Target volume per atom of Zr2Ni (I4/mcm) via control of strain along [100] under uniaxial stress

This search determines the strain along [100] under uniaxial stress that brings the volume per atom of Zr2Ni (I4/mcm) to 18.444 Å³, within 0.006 Å³. Calculations use PET-MAD-S 1.6 and are performed in UPET. Runs are available only at the following settings: -4.5, -3, -1.5 and 0 %.

First run: setting 0 %, result 18.553 Å³. As stretching a crystal usually gives it more volume, a value that is too high indicates on which side to continue. The next run uses −3 % and yields 18.492 Å³. Assuming a linear dependence between the last two runs gives −5.4 %. The closest setting available, −4.5 %, yields 18.441 Å³. This value lies within the tolerance around the target of 18.444 Å³, so the search stops here.